The question here is at which uniaxial strain along x the pressure of ZnSiP2 (chalcopyrite) reaches −0.6 GPa, within 0.1 GPa. We answer it with calculations using PBE in the unnamed code. Keep in mind that runs exist for +0.75, +1.5, +2.25 and +3 % only.

Starting at +2.25 %, we obtain −1.8 GPa.

Given that the value is too low and that stretching a crystal lowers the pressure in it, the appropriate next setting is +0.75 %. It yields −0.6 GPa. This meets the target within the tolerance. In total the search took two runs.